Task: find the biaxial strain in the (001) plane at which the volume per atom of Nb4AsP3 (C2) reaches 16.16 Å³, within 0.03 Å³. Calculations use PBEsol in VASP. The calculations cover 0, +0.8, +1.6 and +2.4 %. No other settings are available.

At 0 %, the first calculation gives 15.93 Å³.

Current result: too low. From physics, stretching a crystal usually gives it more volume. So the search moves to +0.8 %. Result: 16.14 Å³.

This falls within the tolerance, and the search is done.